Which of 16 crystals of three elements has a density of 3.1 g/cm³, within 0.2 g/cm³? The density is calculated for one candidate at a time with PET-MAD-S 1.6 in UPET. The mean atomic mass of each candidate is listed below. These values are already known.

| candidate | mean atomic mass (u) |
|---|---|
| Nb2V3C5 (I4/mmm) | 39.9 |
| LiTaS2 (P6_3/mmc) | 63.0 |
| MgZn4S5 (I-4m2) | 44.6 |
| ZrTa3Si2 (Pmc2_1) | 115.0 |
| CuInS2 (R3m) | 60.6 |
| NaYS2 (R-3m) | 44.0 |
| WMo2O9 (P-3m1) | 43.3 |
| Ge3Sn3N8 (Pm) | 49.0 |
| GePb3C4 (R3m) | 92.8 |
| TiSnO4 (I4_1/amd) | 38.4 |
| Zn2As3I (C2/c) | 80.4 |
| Al5AgS8 (F-43m) | 35.7 |
| TlAgSe2 (I-42d) | 117.5 |
| GeBi2Te4 (I-4m2) | 143.0 |
| Ga3SbN2 (Cmc2_1) | 59.8 |
| Al7InP8 (R3m) | 34.5 |

Among crystals of three elements, those with a higher mean atomic mass mostly have a higher density. Earlier results show this. The search uses it. First comes Al7InP8, with a density of 2.7 g/cm³. That is too low. The next candidate has a higher mean atomic mass. It is Nb2V3C5, at 39.9 u, and it gives 6.6 g/cm³. The result is above the target, so a crystal with a lower mean atomic mass comes next. This is Al5AgS8, with 35.7 u. Its result is 3.2 g/cm³. This is the crystal sought. The search took three runs.